Which of 9 crystals that contain beryllium has a band gap of 9.457 eV, within 0.300 eV? We compute the band gap one candidate at a time with GLLB-SC in GPAW. These calculations use structures relaxed with PBEsol.

The mean atomic mass is already known for all candidates:

| candidate | mean atomic mass (u) |
|---|---|
| Zn4Be2Se3S3 (Cm) | 51.05 |
| ZnBeTe2 (P3m1) | 82.40 |
| BeO (P4_2/mnm) | 12.51 |
| Be3CdSeS3 (P3m1) | 39.32 |
| MgBeHg2S4 (P3m1) | 70.34 |
| BeCdNCl (P3m1) | 42.72 |
| BaBeTe2 (R-3m) | 100.39 |
| Li2BeSiO4 (C222_1) | 14.37 |
| Zn2BeHgTe2Se2 (Pmm2) | 94.19 |

Among crystals that contain beryllium, a higher mean atomic mass has mostly gone with a smaller band gap in earlier results. The choice follows this.

1. First up is BeCdNCl: 1.606 eV.
2. Below the target, hence Li2BeSiO4 next, whose mean atomic mass of 14.37 u is lower. Result: 9.536 eV.

That matches 9.457 eV within tolerance, and this crystal is the one looked for, found after two runs.